At which strain along [0001] under uniaxial stress does the volume per atom of WMo3Te8 (P-6m2) come to 26.05 Å³, within 0.03 Å³? This is answered with rev-vdW-DF2 in VASP. Values can be obtained at 0, +1, +2 and +3 %, but not in between.

The first setting is 0 %. It gives 25.38 Å³.

So far the value is too low. It is known that stretching a crystal usually gives it more volume. The search therefore moves to +2 %, which gives 25.82 Å³.

A linear estimate from the last two runs puts the target near +3.0 %. The closest available setting is +3 %, which gives 26.05 Å³.

This is within the tolerance. The search ends here.